The search seeks, among 12 crystals of space group F-43m, one with a density of 10.212 g/cm³ to within 0.300 g/cm³, calculating each candidate in turn with LDA in GPAW.

The table lists the known mean atomic mass of every candidate.

```
candidate   mean atomic mass (u)
BeMoO4                     28.16
Cd4TeO7                    57.44
TaMnAlIr                  113.77
Zn4TeO7                    41.76
Co4NiPdS8                  46.95
BaSrHfTiO6                 54.73
Hg4TeO7                    86.83
InAlSb2                    96.33
AlAgRhRu                   84.71
ZrNi4Cu                    64.92
K2GaBO4                    27.84
ZrAl2Ru                    61.56
```

Earlier results for crystals of space group F-43m show that those with a higher mean atomic mass mostly have a higher density, which guides the choice of candidates. Starting with BaSrHfTiO6, the result is 7.095 g/cm³. Too low, so the search turns to a higher mean atomic mass, choosing AlAgRhRu (84.71 u), which gives 10.105 g/cm³. This meets the target of 10.212 g/cm³ within the tolerance, so the crystal is the one looked for.